To find the biaxial strain in the (001) plane at which Cu2GePbS4 (I-4) has a minimum direct gap of 1.30 eV within 0.01 eV, runs at several settings are calculated with r2SCAN in the unnamed plane-wave code. Calculations are available only at -2.4, -1.2, 0, +1.2 and +2.4 %.

The search begins at −2.4 %, which gives 1.32 eV. At the first setting, which lies at the edge of the range, the value was too high. The search continues on the only side left, with −1.2 %, and the result is 1.30 eV. That is close enough to the target of 1.30 eV, and the search stops here.